**Matching a set formation energy: survey of crystals of space group P2/m**

We require a crystal, from 12 crystals of space group P2/m, whose formation energy is -0.77 eV/atom (tolerance 0.07 eV/atom). Each candidate is calculated in turn with MACE at the MACE-MPA-0 level.

Values of mean nearest-neighbour distance from earlier calculations are available for all candidates and are given here.

```
candidate    mean nearest-neighbour distance (Å)
Zr5TiV2C4N4                                2.210
HfGe2SnO8                                  1.952
ZrTaC2                                     2.265
RbMg4ScAs4                                 2.718
GaInAg2O4                                  2.077
ZrNb5                                      2.796
TiRu3O8                                    1.974
PdPtS2                                     2.343
Ti3Ta2Ru5                                  2.674
InAg7O4                                    2.109
MnNiPdPt                                   2.678
Co4CuPdPt2                                 2.608
```

Earlier results for crystals of space group P2/m show that those with a larger mean nearest-neighbour distance mostly have a higher formation energy. This guides the choice of candidates. We began with TiRu3O8, which gives -1.61 eV/atom. Next comes PdPtS2, chosen for its larger mean nearest-neighbour distance of 2.343 Å because the last result was too low, and it yields -0.43 eV/atom. The last two results, joined by a straight line, point to a mean nearest-neighbour distance of about 2.237 Å. Zr5TiV2C4N4, with 2.210 Å, is the closest remaining candidate and gives -1.17 eV/atom. The straight line through the two latest results meets the target at a mean nearest-neighbour distance of about 2.282 Å. Among the remaining crystals ZrTaC2, with 2.265 Å, is closest, and its result is -0.81 eV/atom. That identifies the crystal sought. The search is complete after four runs.